This search aimed to find the biaxial strain in the (0001) plane that brings the band gap of Ga7As3P4 (R3) to 1.175 eV, within 0.010 eV. All runs used revPBE in VASP 6.6.1. We did not relax the structures again. They had been relaxed earlier with PBEsol. Only the settings -0.5, 0, +0.5 and +1 % were available for the runs.

The search began at 0 %. The result was 1.372 eV.
The value was above the target. Since the direction was not yet known, we tried -0.5 % next and got 1.411 eV.
The step had gone in the wrong direction, so we tried +1 % on the other side. The result was 1.171 eV.
This was close enough to 1.175 eV, which ended the search after three runs.